Using HSE06+D3(BJ) in VASP 6.6.1, we calculate the band gap of 15 crystals of space group R-3m one by one until we find a value within 0.07 eV of 0.67 eV. Before these calculations, all structures had been relaxed with r2SCAN+D3(BJ).

The table below gives the known mean atomic mass of each candidate.

```
candidate  mean atomic mass (u)
ZrSe2                      83.1
InS                        73.4
SiP                        29.5
ZrTe2                     115.5
As4S3                      56.6
In2Te3                    122.5
In2S3                      65.2
In2Se3                     93.3
Bi2Se3                    131.0
HfS2                       80.9
SnTe2                     124.6
InTe                      121.2
HfTe2                     144.6
O                          16.0
TiS2                       37.3
```

We rely on a trend seen earlier for crystals of space group R-3m: where the mean atomic mass is higher, the band gap is mostly smaller. This helps decide which candidate comes next.

First up is SiP, with a calculated band gap of 1.06 eV. To bring the value down toward the target, we try a higher mean atomic mass. TiS2, at 37.3 u, gives 0.68 eV. This crystal meets the target of 0.67 eV within the tolerance, so it is the one we were looking for, found after two runs.